# Locating the number of layers at which SnO2 (P6_3mc) attains a prescribed minimum direct gap

Calculations with LDA in FLEUR MaX-R8.1 are used to determine the number of layers at which SnO2 (P6_3mc) attains a minimum direct gap of 2.351 eV, to within 0.070 eV. The crystal structures used here had been relaxed beforehand with r2SCAN+D3(BJ). The calculations, however, can be carried out only at the settings 1, 2, 3 and 5 layers, and the answer must therefore be sought among these values.

At 2 layers, the starting point, the result is 2.644 eV. The value so far lies above the target, but one run alone does not reveal the direction in which to move, so a second is made at 3 layers, giving 2.316 eV. That is close enough to 2.351 eV, so no further run is needed.